**Searching crystals that contain platinum for a chosen density**

This search goes through 10 crystals that contain platinum to find one with a density of 7.761 g/cm³, within 0.300 g/cm³. The density is calculated with rSCAN in VASP, one candidate at a time.

The following table shows the mean atomic mass of each candidate, known in advance.

```
candidate,mean atomic mass (u)
VPtSi (half-Heusler),91.37
FePt (P4/mmm),125.46
CrFePdPt (Pmm2),102.34
Mg2PdPt (Heusler),87.53
Ag3Pt (P2/m),129.67
Ti4PdPt3Sn4 (P-43m),113.16
SrPt5 (P6/mmm),177.17
Ti4PdPt3Si4 (P-43m),82.96
Ni3PtSi4 (Cmc2_1),60.44
ScPt3 (Cu3Au type),157.55
```

Among crystals that contain platinum, those with a higher mean atomic mass have mostly shown a higher density in earlier results. That rule guides the choice here.

The first candidate is SrPt5, and its density comes out as 15.700 g/cm³. That is too high, so next is a crystal with a lower mean atomic mass: VPtSi, at 91.37 u. It gives 9.370 g/cm³. Using a straight line through the two latest results, the estimate is a mean atomic mass of about 69.56 u. Of the candidates left, Ni3PtSi4 (60.44 u) is closest, and its result is 7.874 g/cm³. This crystal matches the target, which ends the search after three runs.